Finding the share of Al replaced by Ga that gives Al3Ir (P6_3/mmc) the wanted lattice parameter c

So, for Al3Ir (P6_3/mmc), we're looking for the share of Al replaced by Ga where the lattice parameter c comes out at 7.7525 Å, within 0.0009 Å. Each run is a PBEsol calculation in the unnamed plane-wave code. Our options for the calculation are 0, 1.85, 4.17 and 16.67 %. Any answer has to be one of these.

At 4.17 %, the first calculation comes out at 7.7403 Å. Too low, then. With a single point there's no telling which direction helps, so we try 0 % and get 7.7335 Å. A straight line through the last two runs hits the target at about 11.7 %. The nearest available setting is 16.67 %, and there we get 7.7522 Å. That is within the tolerance, so we stop.

All the runs just described are collected below, in the order they were carried out.

```json
[
  {"share replaced (%)": 4.17, "c (Å)": 7.7403},
  {"share replaced (%)": 0, "c (Å)": 7.7335},
  {"share replaced (%)": 16.67, "c (Å)": 7.7522}
]
```